## Exercise: adjusting the biaxial strain in the (001) plane to set the mean nearest-neighbour distance of TiPb9O11 (P4)

For TiPb9O11 (P4), which biaxial strain in the (001) plane gives a mean nearest-neighbour distance of 2.2086 Å, to within 0.0010 Å? Calculations with PET-OMat-S+D3(BJ), run in UPET 0.3.1, will tell us. Calculations are possible at -2.25, -1.5, -0.75 and 0 %, but not at any setting in between.

Starting at 0 %, we obtain 2.2119 Å. At this stage the value is too high. We know that stretching a crystal usually moves its atoms apart, so we move to -1.5 % and obtain 2.2012 Å. From a straight line through the two most recent points, the target lies near -0.46 %. At -0.75 %, the nearest available setting, the result is 2.2067 Å. Neither -0.75 % nor 0 % gives a result within the tolerance, even though the target of 2.2086 Å lies between them and they are adjacent settings. The closest result is that of -0.75 %, namely 2.2067 Å, and a linear estimate places the target at about -0.48 %.